**Tuning the volume per atom of Si2GeSnC2 (P3m1) by biaxial strain in the (0001) plane**

This search concerned the biaxial strain in the (0001) plane needed for Si2GeSnC2 (P3m1) to reach a volume per atom of 15.63 Å³, within 0.05 Å³. The volume per atom was calculated with PBEsol, using VASP. The calculations were restricted to the settings 0, +1.2, +2.4 and +3.6 %, and no other values were accessible.

The first value obtained, at 0 %, was 15.36 Å³. The value so far was too low. Since stretching a crystal usually gives it more volume, the next run used +2.4 %, which gave 15.95 Å³. Drawing a straight line through the last two results placed the target near +1.1 %. The closest setting available was +1.2 %, and it gave 15.65 Å³. The result lay within the tolerance of the target, so the search for 15.63 Å³ was complete after three runs.

The complete sequence of runs is summarised in the table that follows.

| strain (%) | volume per atom (Å³) |
|---|---|
| 0 | 15.36 |
| 2.4 | 15.95 |
| 1.2 | 15.65 |